Sought: a crystal among 9 crystals that contain boron whose effective hole mass is 0.43 mₑ, within 0.02 mₑ. The effective hole mass is obtained with WC in FLEUR, for one candidate at a time. All calculations were performed on structures previously relaxed with PBEsol. Values of the band gap from earlier calculations are given below for all candidates.

| candidate | band gap (eV) |
|---|---|
| B2SbAs (R3m) | 0.606 |
| BP (wurtzite) | 0.863 |
| Ga2BP3 (P3m1) | 0.744 |
| B4PN3 (P-43m) | 1.564 |
| B4PN3 (Cm) | 1.130 |
| B12SbP (R3m) | 2.552 |
| AlBN2 (P3m1) | 4.090 |
| BP (zinc blende) | 1.145 |
| B6Sb (R-3m) | 2.019 |

Earlier results for crystals that contain boron show that those with a larger band gap mostly have a larger effective hole mass. This was used to guide the choice of candidates. First, B12SbP is calculated, giving an effective hole mass of 0.66 mₑ. A crystal with a smaller band gap is required, as the last value is too high. BP (zinc blende), whose band gap is 1.145 eV, yields 0.28 mₑ. A straight line through the last two results puts the target at a band gap of about 1.700 eV. Of the remaining candidates, B4PN3 (P-43m) comes closest with 1.564 eV, and it gives 0.42 mₑ. The target 0.43 mₑ is thereby met, so this crystal was taken as the one looked for.